Matching a target ionisation energy across films with (11-20) faces that contain phosphorus

We search 10 films with (11-20) faces that contain phosphorus for one with an ionisation energy of 5.13 eV, within 0.02 eV, and calculate each candidate in turn with PBEsol in VASP. For each candidate, we already know the mean nearest-neighbour distance from previous calculations. The table collects these values.

| candidate | crystal structure | film | mean nearest-neighbour distance (Å) |
|---|---|---|---|
| AlInP2(11-20) | R3m | 6.0 Å | 2.39 |
| AlInAsP(11-20) | R3m | 6.1 Å | 2.41 |
| Ga2In3As2P3(11-20) | R3m | 6.1 Å | 2.44 |
| In5SbP4(11-20) | R3m | 6.4 Å | 2.56 |
| Al4GaSb4P(11-20) | R3m | 4.3 Å | 2.52 |
| Al3In2As2P3(11-20) | R3m | 4.0 Å | 2.37 |
| Al3In2P5(11-20) | R3m | 8.0 Å | 2.39 |
| GaAlP2(11-20) | P3m1 | 7.7 Å | 2.32 |
| ScAlP2(11-20) | P3m1 | 4.0 Å | 2.35 |
| AlGa2In2P5(11-20) | R3m | 4.0 Å | 2.33 |

Earlier results for films with (11-20) faces that contain phosphorus show that those with a larger mean nearest-neighbour distance mostly have a lower ionisation energy. We use this to guide the choice.

1. We begin with AlInAsP(11-20) and obtain an ionisation energy of 5.35 eV.
2. This is too high, so we move to a crystal with a larger mean nearest-neighbour distance: Ga2In3As2P3(11-20), with 2.44 Å. It gives 5.14 eV.

This is the crystal we look for, and no further candidates are needed.